Search over pressure for the target volume per atom of CdPbSeS (R3m)

This entry tracks a search for the pressure that brings the volume per atom of CdPbSeS (R3m) to 24.825 Å³, within 0.080 Å³, using PET-OMat-S calculations in UPET. Calculations are available only at the following settings: 0, 1, 2 and 4 GPa.

Starting from 0 GPa, the first result is 25.273 Å³. The value so far is too high. Since pressure lowers the volume per atom, the next setting to try is 2 GPa, which gives 24.443 Å³.

From the last two runs, a linear estimate places the target at about 1.1 GPa. At 1 GPa, the closest available setting, the result is 24.837 Å³. That meets the target within the tolerance, which ends the search after three runs.